Screening crystals of space group P-3m1 by longitudinal speed of sound

The task is to find, among 12 crystals of space group P-3m1, one with a longitudinal speed of sound of 7.0 km/s within 0.1 km/s. Candidates are calculated one after another using rigid-ion Morse in LAMMPS.

The following table gives the mean nearest-neighbour distance for each candidate, as found in earlier calculations.

| candidate | mean nearest-neighbour distance (Å) |
|---|---|
| MgNi2O3 | 2.1006 |
| Ba2CaTi3O9 | 2.1343 |
| Ba2SrZrTi2O9 | 2.1595 |
| Mg3ZnGe2O8 | 1.8192 |
| BaSr2O3 | 2.6102 |
| Sr3ZrTi2O9 | 2.1326 |
| BaSrO2 | 2.6597 |
| Ba2SrSn3O9 | 2.2209 |
| BaSr2TiSn2O9 | 2.1661 |
| Ba3Ti2SnO9 | 2.1682 |
| SnSiO4 | 1.7322 |
| BaSr2ZrTi2O9 | 2.1449 |

Earlier results for crystals of space group P-3m1 show that those with a larger mean nearest-neighbour distance mostly have a lower longitudinal speed of sound, and we use this to guide the choice.

The first candidate is Ba3Ti2SnO9, whose longitudinal speed of sound comes out at 6.6 km/s.

Since the value is too low, we try MgNi2O3, whose mean nearest-neighbour distance is smaller at 2.1006 Å. The result is 7.7 km/s.

From a straight line through the two most recent results, we need a mean nearest-neighbour distance of about 2.1436 Å. BaSr2ZrTi2O9, with 2.1449 Å, is the closest of the remaining candidates and gives 7.3 km/s.

The value lies above the target, and the next choice is therefore BaSr2TiSn2O9, with a larger mean nearest-neighbour distance of 2.1661 Å. Its result is 6.7 km/s.

The value lies below the target, and the next choice is therefore Ba2SrZrTi2O9, with a smaller mean nearest-neighbour distance of 2.1595 Å. Its result is 7.0 km/s.

This is the crystal we were looking for, so the search stops here.